The aim is to find, among 12 films that contain tellurium, one with an ionisation energy of 8.134 eV, give or take 0.060 eV. Candidates are calculated one by one with HSE06@PBE in GPAW. Before these calculations, the crystal structures were relaxed with PBE.

Each candidate's band gap is available from earlier work, summarised here:

| candidate | crystal structure | film | band gap (eV) |
|---|---|---|---|
| PbTe(110) | rock salt | 9.3 Å | 1.413 |
| Zn2TeSe(11-20) | P3m1 | 6.3 Å | 2.842 |
| Ge2TeS(010) | Cm | 8.1 Å | 1.463 |
| CsLiTeO4(100) | I-4 | 15.1 Å | 4.406 |
| Ge2Sn2Te3Se(010) | Cm | 4.3 Å | 1.219 |
| Cd3TeSeS(010) | Imm2 | 4.4 Å | 2.347 |
| HgTe(10-10) | P3_221 | 15.1 Å | 1.381 |
| K4Na2Te3(110) | – | 8 Å, K at the surface | 2.455 |
| Zn2Cd2Hg2Te3S3(010) | – | 9 Å, S at the surface | 1.241 |
| Pb2TeS(110) | P4/mmm | 6.3 Å | 1.306 |
| ZnCdTe2(11-20) | P3m1 | 6.7 Å | 2.582 |
| ZnTe(11-20) | wurtzite | 6.5 Å | 2.771 |

Earlier results for films that contain tellurium show that those with a larger band gap mostly have a higher ionisation energy, which helps guide the choice.

Candidate one is K4Na2Te3(110), and it gives 4.057 eV. The result is below the target. Moving to a larger band gap, we try CsLiTeO4(100) (4.406 eV), which gives 8.115 eV. This crystal fits the target, and the search ends here.